### Among films that contain sulfur, a crystal with the wanted electron affinity

Goal: find, among 13 films that contain sulfur, a crystal whose electron affinity is 2.293 eV give or take 0.090 eV. Method: HSE06@PBE, code: GPAW, one crystal per run. Before these calculations, all structures had been relaxed with r2SCAN. Before starting, it helps to have the band gap of each candidate at hand. These values come from earlier calculations:

| candidate | crystal structure | film | band gap (eV) |
|---|---|---|---|
| CdPbSeS(11-20) | R3m | 6.1 Å | 2.210 |
| MgS2(11-20) | R-3m | 3.9 Å | 2.776 |
| CsLiS(11-20) | P6_3/mmc | 6.4 Å | 2.756 |
| KBiS2(11-20) | R-3m | 8.3 Å | 2.722 |
| SrSnS2(010) | P2_1/c | 11.7 Å | 2.248 |
| Cd3Se2S(100) | I-4m2 | 8.6 Å | 2.206 |
| CdPb2S3(100) | Immm | 8.0 Å | 2.023 |
| CsLuS2(11-20) | R-3m | 4.0 Å | 3.918 |
| BaZrS3(100) | Pnma | 14.2 Å | 2.353 |
| PbS(11-20) | P6_3mc | 6.2 Å | 1.770 |
| Pb7SeS6(100) | C2/m | 8.6 Å | 1.167 |
| MgCdS2(11-20) | R-3m | 15.2 Å | 1.838 |
| Na4ZnCdS4(001) | I222 | 21.8 Å | 3.096 |

For films that contain sulfur, earlier results show an electron affinity that is mostly smaller where the band gap is larger. We let this guide which candidate to try.

First up is MgCdS2(11-20), with a result of 3.953 eV. That is too high, so next we take a crystal with a larger band gap: Na4ZnCdS4(001), whose band gap is 3.096 eV. It gives 2.449 eV. Too high. The next candidate is CsLuS2(11-20), with a larger band gap of 3.918 eV, and it gives 1.774 eV. No crystal was found in this search. The rule we followed, read together with the values calculated so far, puts the band gap of the wanted crystal between 3.096 eV and 3.918 eV. We have no untried candidate in that interval, so the search stops. Of everything computed, Na4ZnCdS4(001) came nearest, with 2.449 eV.